Os (hcp): adjusting pressure to reach a wanted mean nearest-neighbour distance

To see at which pressure Os (hcp) attains a mean nearest-neighbour distance of 2.6600 Å, within 0.0007 Å, we run a sequence of calculations with r2SCAN in GPAW 26.7.0. We should keep in mind that runs can only be made at the following settings: 0, 2.5, 5 and 7.5 GPa.

A first run at 0 GPa yields 2.6701 Å. The value so far is too high. Since pressure usually brings the atoms closer together, the next setting should lie on the side this indicates, and so we take 5 GPa, which gives 2.6601 Å. With this the target of 2.6600 Å is reached within the tolerance, and the search ends after two runs.